Pressure required for a specified lattice parameter a in Sr2ZrPbO6 (Fm-3m)

At which pressure does the lattice parameter a of Sr2ZrPbO6 (Fm-3m) come to 8.45 Å, within 0.01 Å? Calculations with SevenNet-0 in SevenNet answer this. Calculations can be carried out for 0, 2.5, 5 and 7.5 GPa only, and at no other setting.

At 0 GPa, the first result is 8.48 Å. Pressure usually shortens the lattice parameters. With the value too high, this points to 5 GPa as the next setting. Result: 8.38 Å.

From a straight line through the two latest results, the target falls at roughly 1.5 GPa. The closest available setting is 2.5 GPa. It yields 8.43 Å. The results for the adjacent settings 0 GPa and 2.5 GPa enclose 8.45 Å, yet each lies outside the tolerance. The closest result belongs to 2.5 GPa and amounts to 8.43 Å. Joining the two results by a straight line gives an estimate of about 1.5 GPa for the target.